Among 12 crystals of three elements, a crystal with an effective hole mass of 0.48 mₑ, within 0.04 mₑ, was sought. Candidates were calculated one after another with r2SCAN+D3(BJ) in VASP.

Before the search, the minimum direct gap of every candidate was available from earlier work, and these values were tabulated as follows.

```
candidate	minimum direct gap (eV)
Ba2AuP (Heusler)	1.1
TaBiC2 (P6_3mc)	1.7
Mo4Se7S (Pm)	1.3
SrPbCl4 (P4/nmm)	4.0
HfTiS4 (P2/m)	0.7
PTeI (P3m1)	1.0
Bi2TeSe2 (R-3m)	1.0
BiSb3Te6 (Pm)	0.5
In4Se3S (C2/m)	1.0
BiSbI6 (P312)	2.2
Al3In2As5 (R3m)	1.3
MgH2O2 (P-3m1)	5.4
```

For crystals of three elements, a larger minimum direct gap had mostly coincided with a larger effective hole mass in earlier results, so candidates were selected with this in mind. First, BiSbI6 was calculated, with a result of 1.13 mₑ. To bring the value down, the search moved to a smaller minimum direct gap: BiSb3Te6, with 0.5 eV, gave 0.16 mₑ. From the last two results, a straight line suggested a minimum direct gap of about 1.1 eV. Among those left, Ba2AuP was nearest at 1.1 eV, and its result was 0.26 mₑ. As the result lay below the target, TaBiC2 was taken next for its larger minimum direct gap of 1.7 eV, and it gave 0.47 mₑ. This crystal met the target within the tolerance, which concluded the search after four runs.